Finding the strain along [110] under uniaxial stress that gives CdTe (zinc blende) the wanted uniaxial stress

Which strain along [110] under uniaxial stress gives CdTe (zinc blende) a uniaxial stress of 0.99 GPa, within 0.10 GPa? Calculations with bond-order in LAMMPS 22 Jul 2025 will tell us. Here the choice is fixed in advance: a run is possible at -2.4, -1.2, +1.2 and +2.4 % and at no other setting.

The first run, at −1.2 %, gives −0.52 GPa. Here is the reasoning. The value is too low, and more stretching needs more tensile stress. Following that, we pick +1.2 % and get 0.51 GPa. Put a straight line through the last two results and it crosses the target around +2.3 %. The closest setting on offer is +2.4 %, which gives 1.01 GPa. And that does it. At +2.4 % the value is 1.01 GPa, close enough to 0.99 GPa, and it took three runs.

Now lining up the runs in the order they were made gives the following table.

| strain (%) | uniaxial stress (GPa) |
|---|---|
| −1.2 | −0.52 |
| 1.2 | 0.51 |
| 2.4 | 1.01 |